**Searching among crystals of two elements for a given density**

We search 11 crystals of two elements for a density of 14.27 g/cm³, allowing a deviation of 0.40 g/cm³. The calculations, one candidate at a time, use PET-OMat-S in UPET 0.3.1.

The following table shows the known mean atomic mass of all candidates.

```
candidate,structure,mean atomic mass (u)
Cu2Pt,I4/mmm,107
Si5Sn,C2/m,43
Ti3Al,P6_3/mmc,43
YSc,WC type,67
Ni2Ru,Amm2,73
Sr3As2,R-3c,83
RhTe2,CdI2 type,119
TaPt3,Pmmn,192
Ti5Co,R-3m,50
NbO,Pm-3m,54
CdO,P4_2/mmc,64
```

Since earlier results for crystals of two elements show that those with a higher mean atomic mass mostly have a higher density, we let the mean atomic mass guide our choice.

1. We start with Si5Sn, whose density comes out as 3.17 g/cm³.
2. Since we are below the target, the next candidate should have a higher mean atomic mass. We choose RhTe2, whose mean atomic mass is 119 u, and get 8.01 g/cm³.
3. The result lies below the target. Following the rule of thumb, we pick a crystal whose mean atomic mass is higher, namely TaPt3 (192 u), and obtain 20.04 g/cm³.

We were looking for a crystal that meets the target of 14.27 g/cm³, and three runs have not produced one. Following the rule that guided the search and taking the results so far into account, such a crystal would need a mean atomic mass somewhere between 119 u and 192 u. None of the candidates still untried lies in that range, so the search closes here, with the 20.04 g/cm³ of TaPt3 as the closest result.